The question for this entry: which of 15 crystals with the half-Heusler structure has an elastic constant C44 of 58.4 GPa, within 2.0 GPa? We calculate the elastic constant C44 with PET-OMAD-S in UPET 0.3.1, one candidate at a time. From earlier calculations we already know the formation energy of every candidate. Here they are:

| candidate | formation energy (eV/atom) |
|---|---|
| LiCdP | -0.47 |
| MgAgSb | -0.25 |
| LiZnP | -0.56 |
| TiIrSb | -0.78 |
| LiHgP | -0.33 |
| ZrIrSb | -0.94 |
| LuAuSn | -0.82 |
| CaAuBi | -0.74 |
| NaSrP | -0.79 |
| ZrPdGe | -0.82 |
| AlCuIr | 0.03 |
| GaInPt | -0.47 |
| AlInPt | -0.59 |
| YPtSb | -1.23 |
| ZrPtSi | -1.06 |

Among crystals with the half-Heusler structure, a higher formation energy mostly goes with a lower elastic constant C44, according to earlier results. This tells us where to look first.

First up is LiCdP, with a result of 39.7 GPa. To bring the value up we choose a lower formation energy: ZrPdGe has -0.82 eV/atom and gives 58.1 GPa. This is close enough to the target of 58.4 GPa, and the search ends with this crystal after two runs.